Finding a crystal with a given band gap among crystals of three elements

We are looking for a band gap of 5.67 eV, within 0.20 eV, among 13 crystals of three elements. The band gap is calculated for one crystal at a time, with HSEsol in VASP. Before these calculations, the crystal structures had been relaxed with rVV10. To guide the choice, we use the mean atomic mass, which is known for all candidates:

| candidate | structure | mean atomic mass (u) |
|---|---|---|
| PtMo3Te8 | Pmm2 | 125.3 |
| H3CBr | P2_1/c | 19.0 |
| PtSe2O5 | C2/c | 54.1 |
| WMoS4 | P-6m2 | 68.0 |
| WMo3Te8 | Pmm2 | 124.4 |
| MoSeS | P3m1 | 69.0 |
| HfSeS | P3m1 | 96.5 |
| GeSnF4 | P2_1 | 44.6 |
| PtSn3S8 | P-3m1 | 67.3 |
| Ge3SnO4 | I4mm | 50.1 |
| Mo3SnTe8 | Pmm2 | 118.9 |
| WMoTe4 | P-6m2 | 131.7 |
| W3MoTe8 | P-6m2 | 139.0 |

For crystals of three elements, earlier results show the mean atomic mass and the band gap mostly moving in opposite directions, so a higher mean atomic mass suggests a smaller band gap. That guides our choice. Our first calculation is for PtMo3Te8, and it gives a band gap of 0.00 eV. This is too low, so a crystal with a lower mean atomic mass is chosen next: H3CBr, with a mean atomic mass of 19.0 u. It gives 5.54 eV. So this crystal is the one we were looking for.